The aim is to find the biaxial strain in the (010) plane at which the band gap of AlGaSbP (Pmm2) reaches 0.283 eV within 0.009 eV. Each run uses PBEsol in the unnamed plane-wave code. Only the settings -2, -1, 0 and +2 % are available for calculation.

Run 1 is at 0 % and gives 0.242 eV. This is below the target. Since one run gives no direction, a second is made at −2 %. The result is 0.300 eV.

From a straight line through the last two results, the target lies at about −1.4 %. The next run is at −1 % and gives 0.278 eV. This result matches the target of 0.283 eV within the tolerance. The search ends here, after three runs.